Which of 12 crystals of four elements has a band gap of 4.634 eV, within a tolerance of 0.200 eV? To answer this, the band gap is computed for each candidate in turn with HSE06@PBE in GPAW. The calculations rest on crystal structures obtained beforehand by relaxation with r2SCAN. The table below gives the mean atomic mass, known in advance, for every candidate.

\begin{tabular}{lrr}
\hline
candidate & structure & mean atomic mass (u) \\
\hline
AlInSbP & R3m & 74 \\
PbHBrO & Pnma & 76 \\
SnPbTeSe & R3m & 133 \\
Mg4HfSiO8 & C2/m & 31 \\
Al4Ga2As3P3 & Pm & 47 \\
KInP2S7 & C2 & 40 \\
MgZnHgTe3 & Cm & 112 \\
Ge4SnTe4Se & Cm & 100 \\
Ca2ZrHfO6 & Fm-3m & 45 \\
Sr2MgSi2O7 & P-42\_1m & 31 \\
BaZr2PbO6 & I-42m & 62 \\
Ba2YNbO6 & Fm-3m & 55 \\
\hline
\end{tabular}

Among crystals of four elements, previous calculations indicate that a higher mean atomic mass generally accompanies a smaller band gap. The search is directed accordingly.

1. The first candidate is SnPbTeSe, and its band gap comes out at 0.411 eV.
2. Because this value is below the target, the next calculation concerns BaZr2PbO6, whose mean atomic mass is lower, at 62 u. It returns 4.606 eV.

With this value the search is complete, as this crystal meets the requirement.